This search looks for the biaxial strain in the (001) plane that brings the band gap of GaAl3N4 (P-43m) to 3.359 eV, with a tolerance of 0.010 eV, using PBE+D3 calculations run in SIESTA. The crystal structures used here had been relaxed beforehand with PBEsol. We were able to run the calculations at -3, -2, -1 and 0 %, and at no other settings.

We begin at 0 %, which yields 3.422 eV.

Since the value from the first run is too high and that run already used the end of the range, every remaining candidate lies on one side. The next candidate, -2 %, gives 3.293 eV.

From a straight line through the latest two values, the target falls at roughly -1.0 %. Running the nearest setting, -1 %, gives 3.359 eV.

The search is therefore complete after three runs.